A crystal of specified mean nearest-neighbour distance from crystals of three elements

optB88-vdW+U calculations in VASP 6.6.1, one candidate at a time, seek a mean nearest-neighbour distance of 2.1662 Å (within 0.0200 Å) among 8 crystals of three elements.

Each candidate's mean atomic mass is known beforehand and listed below.

```
candidate                  mean atomic mass (u)
PbTiO3 (cubic perovskite)                  60.6
CeSnO4 (P4/mmm)                            53.8
Mn3MoO6 (R-3)                              35.7
CeSnO4 (P4/nmm)                            53.8
Hg3TeS2 (P3m1)                            132.2
Mn3WO6 (R-3)                               44.5
TiNbO4 (Cmmm)                              34.1
Cd3TeS2 (P3m1)                             88.2
```

Earlier results for crystals of three elements show that a higher mean atomic mass mostly goes with a larger mean nearest-neighbour distance. This guides the choice among the candidates.

Mn3MoO6 comes first and gives 1.9880 Å. The result is too low, so PbTiO3 follows, with a higher mean atomic mass of 60.6 u. It yields 2.1543 Å. This crystal meets the target 2.1662 Å within the tolerance and ends the search after two runs.